The minimum direct gap of La2ScAlO6 (I4/m) depends on the strain along [100] under uniaxial stress. We seek the setting that gives 3.39 eV, within 0.01 eV, using calculations with PBE in CP2K 2026.2. The crystal structures used here had previously been relaxed with PBEsol. The search is restricted to the settings at which runs can be performed, namely -2, -1, 0, +1 and +2 %.

A first calculation at +1 % gives a value of 3.47 eV.

Because the value is too high and its dependence on the setting is not yet known, a second run follows at 0 %. It gives 3.43 eV.

A straight line through the last two runs reaches the target at about −1.0 %. The nearest available setting is −1 %, which gives 3.39 eV.

At −1 % we obtain 3.39 eV, which is within the required tolerance of the target. This concludes the search after three runs.